## Biaxial strain in the (100) plane as a means to set the mean nearest-neighbour distance of ZnCu2GeTe4 (I-42m)

The question is at which biaxial strain in the (100) plane the mean nearest-neighbour distance of ZnCu2GeTe4 (I-42m) reaches 2.574 Å, within 0.002 Å. Calculations with r2SCAN in GPAW 26.7.0 answer it. The available runs are limited to -1, 0, +1 and +2 %.

A first run is made at 0 %. The result is 2.577 Å.

So far the value is too high. It is known that stretching a crystal usually moves its atoms apart. The search therefore moves to -1 %, which gives 2.569 Å. The settings -1 % and 0 % are neighbours. The target of 2.574 Å lies between their results. Neither result is within the tolerance. The closest is 0 %, with 2.577 Å. A straight line between the two results reaches the target at about -0.4 %.